The maximum zone-centre phonon frequency without LO shift is to be 857.3 cm⁻¹, within 20.0 cm⁻¹, for one of 9 crystals of three elements. Candidates are calculated singly with SevenNet-l3i5, using SevenNet. Known values of mean atomic mass for the candidates:

| candidate | structure | mean atomic mass (u) |
|---|---|---|
| CaSeO4 | F-43m | 31 |
| MgHf4Pt | C2/m | 156 |
| MnCo4Ni3 | P-4m2 | 58 |
| ZrHf4O10 | C2/m | 64 |
| LaLuO3 | I4/mcm | 72 |
| SnSiO4 | I4_1md | 35 |
| Mn2SiGe | P2_1 | 53 |
| Al2Cu3S6 | R3 | 40 |
| Zn5HgTe6 | P3m1 | 108 |

Earlier results for crystals of three elements show that those with a higher mean atomic mass mostly have a lower maximum zone-centre phonon frequency without LO shift. This guides the choice.

First, ZrHf4O10: 636.8 cm⁻¹.

The value is too low. Moving to a lower mean atomic mass, CaSeO4 (31 u) gives 864.7 cm⁻¹.

That is close enough to the target, so this crystal is the answer.